This part concerns Mg2AlCuSe4 (I-42m). Using r2SCAN calculations in the unnamed plane-wave code, I search for the biaxial strain in the (100) plane at which its density is 3.991 g/cm³, give or take 0.008 g/cm³. For this question I am limited to the settings -3, -1.5, 0, +1.5 and +3 %, and I cannot place runs between them.

My first calculation was at 0 %. The result is 3.953 g/cm³.

The value so far was too low. Since stretching a crystal usually lowers its density, I moved to -1.5 %, on the side this points to, and obtained 3.996 g/cm³.

This result lies within the tolerance, and I ended the search at this point.